# Identification of a crystal with a target density of states near the Fermi level among crystals of space group P3m1

Among 12 crystals of space group P3m1, one is to be found whose density of states near the Fermi level equals 0.277 states/eV per atom within a tolerance of 0.020 states/eV per atom. The candidates are calculated one after another, with LDA in GPAW. The crystal structures had been relaxed with r2SCAN+D3(BJ) before these calculations were made. The mean atomic mass of each candidate is already known and is listed below.

| candidate | mean atomic mass (u) |
|---|---|
| InB2SbN2 | 47.7 |
| ReSnSe2S2 | 87.8 |
| TaWSe2S2 | 97.8 |
| NbSnS4 | 56.6 |
| NbSn2SeS5 | 63.3 |
| HfTaSnSe6 | 105.8 |
| ZrHfTeSe3 | 105.7 |
| GaB2PN2 | 25.1 |
| ReWTe2Se2 | 130.5 |
| TaWSeS3 | 90.0 |
| HfTaSnTe6 | 138.2 |
| VReTe3S | 108.7 |

Earlier results for crystals of space group P3m1 show that those with a higher mean atomic mass mostly have a higher density of states near the Fermi level. This is used to guide the choice of the next candidate.

The first candidate is ReWTe2Se2, and its density of states near the Fermi level is found to be 0.624 states/eV per atom.

A value above the target calls for a crystal with a lower mean atomic mass. The choice falls on ReSnSe2S2 (87.8 u), which yields 0.444 states/eV per atom.

A straight line through the last two results puts the target at a mean atomic mass of about 48.2 u. Of the remaining candidates, InB2SbN2 comes nearest (47.7 u), and it gives 0.127 states/eV per atom.

Drawing a straight line through the two most recent results places the target near a mean atomic mass of 66.7 u. The candidate closest to this is NbSn2SeS5 (63.3 u), which yields 0.290 states/eV per atom.

This crystal is therefore the one sought, and the search is ended.